Among 10 crystals of space group Pmmn, one with a density of 9.748 g/cm³ (tolerance 0.200 g/cm³) is sought. Candidates are calculated one by one using PBEsol in VASP 6.6.1.

For guidance, the mean atomic mass of each candidate is known and tabulated here.

| candidate | mean atomic mass (u) |
|---|---|
| CuAg2Sn | 99.50 |
| FeNi3 | 57.98 |
| KAgBr2 | 76.69 |
| NiCu | 61.12 |
| YAlN2 | 35.98 |
| Hg2SeS | 128.05 |
| NaCoO2 | 28.48 |
| Ag2GeO3 | 56.06 |
| Au3Pb | 199.53 |
| Cd2SeS | 83.96 |

For crystals of space group Pmmn, earlier results link a higher mean atomic mass to a mostly higher density. The next candidate is chosen on that basis.

The search begins with FeNi3, for which the result is 9.105 g/cm³. This is too low, so a crystal with a higher mean atomic mass is next: KAgBr2, with 76.69 u. It gives 4.489 g/cm³. The value for KAgBr2 went the wrong way, which shows that mean atomic mass is not all that counts. The search proceeds. Since the result is below target, Hg2SeS is chosen for its higher mean atomic mass of 128.05 u. It gives 9.813 g/cm³. The value agrees with 9.748 g/cm³ within tolerance, which identifies this crystal as the one being searched for.